### Biaxial strain in the (001) plane as a handle on the volume per atom of FeNi2Ge (P4/mmm)

Here's the question: at which biaxial strain in the (001) plane does the volume per atom of FeNi2Ge (P4/mmm) reach 11.96 Å³, to within 0.02 Å³? We answer it with PBE calculations in VASP 6.6.1. Before guessing, remember that the setting can only be -2, -1, 0, +1 and +2 %, because those are the runs we are able to do.

Starting with 0 %, the result is 11.73 Å³. So far the result is too low. We know that stretching a crystal usually gives it more volume. That points us to +1 %, which comes out at 11.85 Å³. A straight line through the last two runs hits the target at about +1.9 %. The nearest available setting is +2 %, and there we get 11.97 Å³. That is within the tolerance, so we stop.